The goal is a lattice parameter c of 11.413 Å for YCuO2 (P6_3/mmc), within 0.007 Å, by adjusting the share of Y replaced by Ga. The runs below were done with PBEsol in VASP 6.6.1. Of all the settings one might want, only 0, 25, 50, 75 and 100 % can actually be computed.

A first run at 100 % comes out at 11.429 Å. The first run used a setting at one end of the range, and its value came out too high. That leaves only the settings on one side, so the next run uses 50 %. It gives 11.324 Å. The results at 50 % and 100 % bracket the target. A run at 75 %, in between, gives 11.409 Å. This result is close enough to 11.413 Å, and the search ends after three runs.